Target mean nearest-neighbour distance: 2.17 Å, within 0.01 Å. Candidates: 14 crystals that contain nickel. Calculated one by one, PBEsol, VASP. Each candidate's mean atomic mass is already available. Here it is.

| candidate | mean atomic mass (u) |
|---|---|
| Al4NiPt3 (Im-3m) | 94 |
| NiAgIr2 (P3m1) | 138 |
| NiMo (P4/mmm) | 77 |
| Nb4Co4NiRu (P4/mmm) | 77 |
| NiPdSi (P-62m) | 64 |
| CoNi6Pd (Pmm2) | 65 |
| Co2NiPtSi8 (C2/m) | 50 |
| NiBi (NiAs type) | 134 |
| SmIn2FeNi (I-4m2) | 99 |
| NiIrRuGe (P4mm) | 106 |
| Ga4NiCu4Pd (P4mm) | 70 |
| NiAsSe (P2_13) | 71 |
| ZnNiS4 (P2_1/c) | 42 |
| Ni4CuAgSn2 (P4/mmm) | 80 |

We pick using a trend seen before in crystals that contain nickel. Those with a higher mean atomic mass mostly have a larger mean nearest-neighbour distance. The trend is not assumed beyond crystals that contain nickel.

First calculation, NiBi: 2.64 Å. The value is too high. With a lower mean atomic mass of 50 u, Co2NiPtSi8 is next and gives 2.30 Å. Over target, so lower mean atomic mass next. Candidate ZnNiS4, mean atomic mass 42 u. Result: 2.17 Å. This is the crystal we were looking for. The search ends.